# Adjusting biaxial strain in the (11-20) plane to obtain a given band gap for CdS (wurtzite)

This section determines the biaxial strain in the (11-20) plane at which CdS (wurtzite) attains a band gap of 2.025 eV, within 0.006 eV, using HSE06 calculations carried out in Quantum ESPRESSO. The crystal structures had been relaxed beforehand with r2SCAN. Calculations are available at 0, +0.5, +1 and +1.5 % and at no other settings.

The first run, at 0 %, gives 2.151 eV. The first run was placed at one end of the range of settings, and its result came out too high. Only settings on one side are left to try, so the search moves to +1 %, which gives 2.067 eV. A straight line through the last two runs reaches the target at about +1.50 %. The nearest available setting is +1.5 %, which gives 2.022 eV. Here the result agrees with the target of 2.025 eV to within the tolerance, and the search closes after three runs.